There are 16 crystals that contain aluminium to choose from. We want a mean nearest-neighbour distance of 3.23 Å, with a tolerance of 0.04 Å. GPAW computes one candidate at a time with r2SCAN.

The table below lists the known mean atomic mass of each candidate.

\begin{tabular}{lrr}
\hline
candidate & structure & mean atomic mass (u) \\
\hline
SrAl2B2O7 & R32 & 22.93 \\
AlFeCo2 & Heusler & 50.17 \\
AlIrMo6 & P-4m2 & 99.36 \\
TiNb3Al12 & Im-3m & 40.65 \\
AlB2P2N & P3m1 & 20.76 \\
AlIn7As8 & Pmm2 & 89.38 \\
Nb4AlC3 & P6\_3/mmc & 54.33 \\
AlIn5P6 & Pmm2 & 65.58 \\
VAl & P4/mmm & 38.96 \\
AlGa2P3 & P3m1 & 43.23 \\
AlNi & WC type & 42.84 \\
TiAlCoIr & P4mm & 81.50 \\
Ca4AlBi & P4mm & 66.05 \\
AlGa2InSb4 & P-42m & 96.04 \\
RbAlO2 & Fd-3m & 36.11 \\
Al3Co & P-3m1 & 34.97 \\
\hline
\end{tabular}

Earlier results for crystals that contain aluminium show a pattern. Those with a higher mean atomic mass mostly have a larger mean nearest-neighbour distance. This guides the choice. TiNb3Al12 is calculated first. Its mean nearest-neighbour distance is 2.79 Å. The value falls short of the target. We pick a higher mean atomic mass. Ca4AlBi has 66.05 u and yields 3.22 Å. That is the crystal we wanted. The search took two runs.